**The shear modulus of crystals of space group Pmm2 and selection of a candidate with the target value**

For a set of 14 crystals of space group Pmm2, a candidate with a shear modulus of 18 GPa, within 3 GPa, was sought. The calculations were performed with SevenNet and SevenNet-0, one candidate at a time. For each candidate, the volume per atom obtained in earlier calculations is summarized in the table below.

\begin{tabular}{lr}
\hline
candidate & volume per atom (Å³) \\
\hline
Al2In2SbAs2P & 27.054 \\
KLaHf2O6 & 14.118 \\
TiVCo2 & 12.495 \\
NiCu5AgPt & 12.924 \\
Zn11Cd & 15.834 \\
TaW2MoC4 & 10.863 \\
Al5BAs6 & 21.778 \\
KLaZr2O6 & 14.788 \\
K2In2TeSO2 & 27.529 \\
ZrHfMo2N4 & 11.098 \\
FeCoNi2PdPt3 & 13.377 \\
Sr2ZrSnO6 & 14.417 \\
KLaTi2O6 & 12.365 \\
Cd2Hg2Te3Se & 35.132 \\
\hline
\end{tabular}

Among crystals of space group Pmm2, a larger volume per atom has been found in earlier results to go mostly with a lower shear modulus, and the selection was guided accordingly.

For TaW2MoC4, the first candidate, the shear modulus was calculated as 127 GPa. The value being above the target, the next candidate was K2In2TeSO2, which has a larger volume per atom (27.529 Å³). It gave 6 GPa. According to a linear estimate, the target corresponded to a volume per atom of about 25.876 Å³. The next candidate was Al2In2SbAs2P (27.054 Å³), which gave 22 GPa. The search was ended without a match after three runs. From the results obtained and the rule used to guide the search, the wanted crystal would be expected to have a volume per atom between 27.054 Å³ and 27.529 Å³, but none of the untried candidates falls within this interval. The closest value was found for Al2In2SbAs2P, at 22 GPa.